The question is which of 10 films that contain silicon has an ionisation energy of 6.9 eV, within 0.1 eV. It is answered by calculating the ionisation energy of the candidates one by one, with PBE in Quantum ESPRESSO.

For each candidate, the band gap has been calculated before. The values are as follows.

```
candidate,crystal structure,film,band gap (eV)
ZnSiAsP(11-20),R3m,3.9 Å,0.492
SiO2(010),Pna2_1,10.7 Å,3.731
Sc2Si2O7(110),C2/m,5.1 Å,3.633
HfSiC2(11-20),P3m1,6.6 Å,0.963
Si5Sn(11-20),P3m1,"4.0 Å, H-capped",2.059
Si3Pb2C5(100),C2,3.7 Å,0.359
SiGe(110),zinc blende,"13.9 Å, H-capped",0.970
Si4SO7(010),–,"9 Å, S at the surface",1.050
Si3GeSn2(11-20),P3m1,"6.3 Å, H-capped",1.369
SiGe5(100),I-4m2,"4.0 Å, H-capped",1.806
```

From earlier results it is known that, for films that contain silicon, the ionisation energy is mostly higher when the band gap is larger. This rule, which is limited to films that contain silicon, is followed here.

1. To begin with, the ionisation energy of HfSiC2(11-20) is calculated. It is 3.8 eV.
2. This result is too low, so a crystal with a larger band gap is chosen next: Sc2Si2O7(110), whose band gap is 3.633 eV. It gives 6.9 eV.

Since the result is close enough to the target, 6.9 eV, this crystal is taken as the answer.